We look for the biaxial strain in the (001) plane that brings the density of Si (I4_1/amd) to 3.03 g/cm³, to within 0.01 g/cm³, calculating with PBEsol in GPAW. Calculations were possible only at -1, 0, +1 and +2 %.

Starting with 0 %, we get 3.09 g/cm³. The value so far is too high. Since stretching a crystal usually lowers its density, the next setting should lie on the side that corrects this, so we try +1 %, which gives 3.07 g/cm³. The last step went the right way but not far enough, so we go further, to +2 %. It gives 3.02 g/cm³. That is close enough to the target of 3.03 g/cm³, and the search stops after three runs.